### Search over biaxial strain in the (0001) plane for a chosen effective electron mass of Ba3SrTa2O9 (P-3m1)

Calculations with LDA in VASP are used to find the biaxial strain in the (0001) plane at which Ba3SrTa2O9 (P-3m1) has an effective electron mass of 0.581 mₑ, within 0.003 mₑ. Runs are available only at the following settings: -4.5, -3, -1.5 and 0 %.

A first calculation at 0 % gives 0.659 mₑ. With the first run at an end of the range and its value too high, only one direction is left to explore. The workflow continues with -3 %: 0.592 mₑ.

The direction was right, the step too small. Continuing to -4.5 % gives 0.575 mₑ. Between -4.5 % and -3 % the result passes the target of 0.581 mₑ, but both values stay outside the tolerance and no further setting is available. The best result is 0.575 mₑ, at -4.5 %. A straight line through the two results reaches the target at about -4.0 %.